Calculations with PBEsol in VASP 6.6.1 are used to locate the strain along [001] under uniaxial stress at which the maximum zone-centre phonon frequency without LO shift of SiO2 (P4_12_12) equals 1176.81 cm⁻¹ to within 1.00 cm⁻¹. Runs are available only at -2, -1, 0, +1 and +2 %.

At 0 %, the starting point, the result is 1184.47 cm⁻¹.

Since the result lies above the target and the direction of change is not yet known, a second run follows at -2 %: 1174.40 cm⁻¹.

Between -2 % and 0 % lies the target, so -1 % is run and gives 1179.68 cm⁻¹.

The target of 1176.81 cm⁻¹ lies between the results for the neighbouring settings -2 % and -1 %, but neither is within the tolerance. The closest is -2 %, with 1174.40 cm⁻¹. A straight line between the two results reaches the target at about -1.5 %.